Search among 11 films with (110) faces for a density of states near the Fermi level of 1.0 states/eV per atom (tolerance 0.1 states/eV per atom). Each candidate run separately, PBE in Quantum ESPRESSO 7.5.

Candidates with their mean nearest-neighbour distance, as calculated before:

```
candidate         crystal structure                     film  mean nearest-neighbour distance (Å)
Zr2CN(110)                   P4/mmm                    9.3 Å                               2.2382
Ta2AlCu(110)                   Pmmm                    7.0 Å                               2.7711
Hf5CN4(110)                    I4/m                    5.1 Å                               2.1485
ZrTiCu2(110)                 P4/mmm                    8.9 Å                               2.5786
TaAlRu2(110)                 P4/mmm                    6.6 Å                               2.6123
ZrTi2N3(110)                 I4/mmm                    4.4 Å                               2.1004
FeCu3(110)                   P4/mmm                    7.2 Å                               2.5016
ZrTaC2(110)                  P4/mmm                    4.6 Å                               2.2046
Zr2GaInC2N2(110)                  –   9 Å, Ga at the surface                               2.1645
Ti5Al3Si2(110)                    –  10 Å, Si at the surface                               2.7538
TaNb3(110)                    Fm-3m                    9.4 Å                               2.7711
```

For films with (110) faces, earlier results give a trend: where the mean nearest-neighbour distance is larger, the density of states near the Fermi level is mostly higher. The choice of candidates follows this.

Run 1, Zr2CN(110): density of states near the Fermi level 0.2 states/eV per atom. This is too low, so the next candidate has a larger mean nearest-neighbour distance: Ta2AlCu(110), with 2.7711 Å. It gives 0.9 states/eV per atom. This is the crystal sought. Search closed.